### Tuning of the density of Ti3Nb2N5 (I4/mmm) by strain along [100] under uniaxial stress

The strain along [100] under uniaxial stress at which the density of Ti3Nb2N5 (I4/mmm) reaches 6.723 g/cm³ within 0.004 g/cm³ is sought. It is determined by PBEsol calculations with Quantum ESPRESSO. The settings available for runs are limited to 0, +1, +2 and +3 %.

The first run, at 0 %, gives 6.753 g/cm³. It is known that stretching a crystal usually lowers its density. With the current value too high, +1 % was therefore chosen next, and 6.723 g/cm³ was obtained. This is within the tolerance, and the search ends.